Here the search runs over 13 crystals that contain gallium. The aim is a formation energy of -1.709 eV/atom, within 0.100 eV/atom, and each candidate is calculated separately with PBE in CP2K. For each candidate, the volume per atom is already known from previous calculations, and the table below gathers them.

<table>
<tr><th>candidate</th><th>volume per atom (Å³)</th></tr>
<tr><td>Ga2MoO6 (P4_2/mnm)</td><td>10.816</td></tr>
<tr><td>GaSb3N4 (P-43m)</td><td>17.594</td></tr>
<tr><td>CsGaRu2O6 (P4/mmm)</td><td>13.614</td></tr>
<tr><td>AlGa2In2SbAs4 (Cm)</td><td>27.415</td></tr>
<tr><td>Al3GaO6 (R3)</td><td>9.090</td></tr>
<tr><td>Zr2HfGa (Heusler)</td><td>20.522</td></tr>
<tr><td>Al2GaAs3 (Cm)</td><td>23.724</td></tr>
<tr><td>LaYGa2O6 (I-42m)</td><td>11.796</td></tr>
<tr><td>Y2Ga3N5 (I4/mmm)</td><td>12.278</td></tr>
<tr><td>Lu2Ga2SbAsP2 (Pmm2)</td><td>28.194</td></tr>
<tr><td>Y2GaSn2Bi (Amm2)</td><td>27.210</td></tr>
<tr><td>AlGaInP3 (Imm2)</td><td>22.715</td></tr>
<tr><td>Al2GaInN4 (Cm)</td><td>12.300</td></tr>
</table>

Within crystals that contain gallium, earlier results show a larger volume per atom mostly paired with a higher formation energy, and this is what guides the choice here.

Starting with Y2Ga3N5, we find a formation energy of -0.634 eV/atom. Too high. Following the rule of thumb, we choose Ga2MoO6, whose volume per atom of 10.816 Å³ is smaller, and find -1.746 eV/atom. This crystal is therefore the one we were looking for.